The task is to find, among 10 crystals of space group P1, a crystal whose transverse speed of sound is 1.577 km/s within 0.090 km/s. Each candidate is calculated in turn with MACE-MPA-0, using MACE.

The table below gives the volume per atom of each candidate, taken from earlier calculations.

| candidate | volume per atom (Å³) |
|---|---|
| TiSiGeSnO8 | 19.0 |
| ScGa11Ge6O30 | 11.6 |
| Al2Ga4AsP5 | 21.4 |
| Rb3KSn2I12 | 46.0 |
| PdPt3Bi3Sb5 | 24.7 |
| Ga2In4As3P3 | 26.0 |
| Ru3OsGeSn3 | 16.7 |
| Li2HgSiTeSe3 | 26.7 |
| YAl6InO12 | 11.1 |
| CaMgGe4O10 | 11.4 |

For crystals of space group P1, earlier results indicate that the transverse speed of sound is mostly lower where the volume per atom is larger. We let this steer the search.

1. Starting with TiSiGeSnO8, the calculation gives 2.161 km/s.
2. That is too high, so we turn to a crystal with a larger volume per atom: PdPt3Bi3Sb5, whose volume per atom is 24.7 Å³. It gives 1.784 km/s.
3. The straight line through the last pair of results reaches the target at a volume per atom of about 27.8 Å³. We therefore take Li2HgSiTeSe3, whose volume per atom is 26.7 Å³, and find 1.593 km/s.

That matches the target of 1.577 km/s, so this crystal is the one sought.